Calculations with PBEsol, carried out in VASP 6.6.1, are used to find the biaxial strain in the (010) plane at which Ni3PtSi3Ge (Pm) has a mean nearest-neighbour distance of 2.3275 Å, to within 0.0009 Å. At settings other than -1.2, 0, +1.2 and +2.4 %, no runs could be done.

The first run, at 0 %, gives 2.3204 Å.

It is known that stretching a crystal usually moves its atoms apart. With the current value too low, the search therefore moves to +2.4 %, where the result is 2.3324 Å.

A straight line through the last two runs reaches the target at about +1.4 %. The nearest available setting is +1.2 %, which gives 2.3272 Å.

At +1.2 % the value is 2.3272 Å, which satisfies the target. In all, three runs were required.